The goal: among 15 crystals of space group C2/m, find an effective hole mass of 1.720 mₑ. Within 0.060 mₑ is fine. The effective hole mass comes from LDA, run in CP2K, candidate by candidate. The structures weren't relaxed with the same method. That was done beforehand with PBEsol. Each candidate has a known minimum direct gap from earlier calculations. They are listed below.

| candidate | minimum direct gap (eV) |
|---|---|
| YSc3Al2N6 | 0.35 |
| Rb2GeSe3 | 1.33 |
| La2YCu3O6 | 2.57 |
| GeSn3O8 | 0.66 |
| Y2Sc2InN5 | 1.18 |
| PbGeO3 | 1.37 |
| Sc2InN3 | 1.22 |
| Sc2Al2InN5 | 1.91 |
| YSc4InN6 | 1.40 |
| NaSc2AgO4 | 2.82 |
| YSc2Al3N6 | 1.67 |
| Sc3Al2InN6 | 0.72 |
| Sc2GaN3 | 1.04 |
| Al2Ga2SiO8 | 3.28 |
| Sc4GaInN6 | 1.46 |

Earlier results for crystals of space group C2/m show a pattern. Those with a larger minimum direct gap mostly have a larger effective hole mass. We use that to pick the next candidate.

The first run is Sc4GaInN6, and it gives 0.534 mₑ.

The value is too low, so we move to a larger minimum direct gap. We take La2YCu3O6 (2.57 eV) and get 1.711 mₑ.

1.711 mₑ for La2YCu3O6. That's close enough to 1.720 mₑ, and we stop after two runs.